The volume per atom of CaSiO3 (cubic perovskite) as a function of pressure

Using PBEsol in ABINIT, we look for the pressure at which CaSiO3 (cubic perovskite) reaches a volume per atom of 8.766 Å³, allowing a deviation of 0.020 Å³. The calculations can only be run at the following settings: 0, 3, 6 and 9 GPa.

We start at 0 GPa and obtain 9.073 Å³.
As pressure lowers the volume per atom, and the present value is too high, the search moves towards 3 GPa. With this setting we obtain 8.960 Å³.
From a straight line through the two latest points, the target should lie near 8.2 GPa. The closest setting available, 9 GPa, yields 8.753 Å³.
With this value inside the tolerance, the search is complete after three runs.